Pressure and the density of Cs4I3Br (Im-3m)

The aim was to find the pressure at which the density of Cs4I3Br (Im-3m) reached 4.7 g/cm³, within 0.1 g/cm³. Each run was a PW91 calculation in GPAW 26.7.0. Only 0, 1.5, 3 and 6 GPa were available as settings for the runs.

The first run, at 0 GPa, gave 4.2 g/cm³. At this point the result was too low. It is known that pressure raises the density, so the search moved to 1.5 GPa. This gave 4.7 g/cm³. This met the target within the tolerance. In all, two runs were made.